The task is to find the strain along [111] under uniaxial stress at which the band gap of AlSb (zinc blende) reaches 1.67 eV, within 0.01 eV. HSE06@PBE calculations in GPAW 26.7.0 provide the answer. The structures are relaxed with PBEsol first and then used as they are. The setup permits calculations at 0, +0.75, +1.5 and +2.25 % and at no other settings.

We start at +2.25 % and obtain 1.63 eV. Because the first run sits at an end of the range and falls short, the search continues on the one remaining side. Setting +0.75 % follows and yields 1.70 eV.

A linear estimate from the last two results points to roughly +1.39 %, so the next run goes to +1.5 %, the closest available setting, and returns 1.67 eV. That meets the target of 1.67 eV within the tolerance, and the search stops.